For AlGa2InO6 (R3), the pressure is sought at which the volume per atom equals 10.02 Å³, within 0.01 Å³. Calculations with PET-MAD-S 1.6, carried out in UPET 0.3.1, provide the answer. Only the settings 0, 2, 4 and 6 GPa are accessible to calculation.

A first calculation at 4 GPa yields 9.83 Å³. The next run uses 2 GPa and gives 9.92 Å³. This setting was chosen because the value so far was too low, and pressure lowers the volume per atom. A straight line through the last two runs reaches the target at about -0.2 GPa. The nearest available setting is 0 GPa, which gives 10.02 Å³. The result is thus close enough to the target, and the search is complete after three runs.